I ask at which pressure the lattice parameter c of HfMoN2 (P-6m2) reaches 5.8343 Å, within 0.0030 Å, and answer this with PBE calculations in GPAW. I could only run calculations at 0, 3, 6, 9 and 12 GPa, so the answer is restricted to these settings.

The initial run at 9 GPa gives a value of 5.7862 Å. At this point my result was too low. It is known that pressure usually shortens the lattice parameters, so the next setting I chose was 3 GPa, and it yielded 5.8172 Å. The last two runs, joined by a straight line, put the target at roughly -0.3 GPa. At 0 GPa, the nearest available setting, I find 5.8339 Å. This is close enough to 5.8343 Å to meet the tolerance, and I stopped there.